### TaWCN (Cm): determination of the strain along [010] under uniaxial stress that yields a specified volume per atom

For TaWCN (Cm), the strain along [010] under uniaxial stress was sought at which the volume per atom equals 10.70 Å³ to within 0.01 Å³, using VASP with PBEsol. Runs can be carried out at 0, +1.5, +3 and +4.5 % and at no other settings.

An initial calculation at 0 % resulted in 10.53 Å³. As the result is too low and stretching a crystal usually gives it more volume, the search was moved accordingly. With +1.5 %, 10.62 Å³ was obtained. Joining the last two results by a straight line puts the target at roughly +2.8 %. At +3 %, the nearest available setting, the result was 10.70 Å³. This lies within the tolerance, and the search was completed.